## Which share of P replaced by As gives Ga2InP3 (Cm) the lattice parameter a we want

Take Ga2InP3 (Cm). Which share of P replaced by As gives it a lattice parameter a of 20.7424 Å, to within 0.0400 Å? We'll find out by running SevenNet-l3i5 in SevenNet. Runs are possible at 0, 16.7, 50, 83.3 and 100 %. That's the full list.

We start at 16.7 %. That gives 20.9098 Å. We're above the target. Which way to move? One run can't say. So we try 50 %, and get 21.1607 Å. Wrong direction. We turn around and try 0 %. Result: 20.7673 Å. This one is within the tolerance. So we are finished. It took three runs.